**Screening crystals that contain sulfur for a chosen density**

We are looking among 12 crystals that contain sulfur for one with a density of 6.93 g/cm³, give or take 0.10 g/cm³. Each candidate is calculated separately with r2SCAN in the unnamed plane-wave code. Here is the mean atomic mass of every candidate, which we know beforehand.

```
candidate            mean atomic mass (u)
Ag2S (antifluorite)                    83
NiCuSeS (P3m1)                         58
Ga2CuPSeS (C222_1)                     57
AlCuSO (P2/m)                          35
Zr4HfS10 (R-3m)                        58
Zn5Cd2S7 (R3m)                         55
NbCu3S4 (I-42m)                        51
InBiS2 (P2_1/m)                        97
Cd6TeSe2S3 (Cm)                        88
Sr2MgReS6 (I4/m)                       58
ZnHg2Te2S (Cm)                        126
SnSO (P4/nmm)                          56
```

For crystals that contain sulfur, earlier results point to a pattern: when the mean atomic mass is higher, the density is mostly higher as well. We choose candidates with that in mind. First up is Sr2MgReS6, which gives 4.43 g/cm³. Since that is too low, we choose InBiS2, with a higher mean atomic mass of 97 u, and obtain 6.20 g/cm³. The result falls short, so we pick ZnHg2Te2S, whose mean atomic mass is higher at 126 u. We get 7.03 g/cm³. That is close enough to 6.93 g/cm³. This crystal is the answer, and the search took three runs.